The question was at which pressure the mean nearest-neighbour distance of Sn (bcc) reaches 3.200 Å, within 0.003 Å. We answered it with mBEEF calculations in VASP 6.6.1. Calculations could be set up at 0, 1.5, 3 and 4.5 GPa and at no other settings.

At 4.5 GPa, the first calculation gave 3.164 Å. Because pressure usually brings the atoms closer together and the last result was too low, the next setting followed directly: 1.5 GPa. Its run gave 3.199 Å. This was within the tolerance, so the search ended after two runs.